For Zr2Hf3O10 (R-3m), we look for the pressure that brings the mean nearest-neighbour distance to 2.164 Å, allowing a tolerance of 0.002 Å. Each run is a SevenNet-0 calculation in SevenNet. The settings open to us are limited to 0, 4, 8, 12 and 16 GPa, so only these can be considered.

At 8 GPa, the first calculation yields 2.175 Å. We know that pressure usually brings the atoms closer together. With the current value too high, this points to 16 GPa as the next setting, and the run there gives 2.154 Å. A straight line through the last two runs reaches the target at about 12.2 GPa. The nearest setting available is 12 GPa, which gives 2.164 Å. With this, the target of 2.164 Å is met within the tolerance, and we stop.